Which of 12 crystals of space group P4/m has a density of 11.8 g/cm³, within 0.3 g/cm³? The density is calculated with PET-OMat-S in UPET 0.3.1, one candidate at a time.

The known mean atomic masses of the candidates are listed below.

```
candidate   mean atomic mass (u)
Al5CoRh4                   60.55
Hf5NbB4                   102.86
HfNb5B4                    68.63
BaSrCa8                    54.56
Ti2Ga3                     60.98
Li2TaNbO6                  38.37
Li2TaSbO6                  41.26
Li4GaNi5                   39.09
Zn4GaNi5                   62.47
GaCd4Ni5                   81.28
Ga3W2                     115.37
Li2TaNbSe6                 76.16
```

Within crystals of space group P4/m, mean atomic mass and density mostly rise together in earlier results, with a higher mean atomic mass giving a higher density. This guides which candidate comes next.

The first candidate is Al5CoRh4, and its density comes out as 7.6 g/cm³.

The result is too low. Next is GaCd4Ni5, whose mean atomic mass is higher at 81.28 u, and it gives 9.2 g/cm³.

Linear estimate from the last two results: a mean atomic mass of about 114.97 u. The closest remaining candidate is Ga3W2, at 115.37 u, giving 12.3 g/cm³.

The last two results, joined by a straight line, suggest a mean atomic mass of about 109.87 u. Among the remaining crystals, Hf5NbB4 at 102.86 u is closest. It gives 11.9 g/cm³.

This crystal is the one that was looked for, so the search ends here.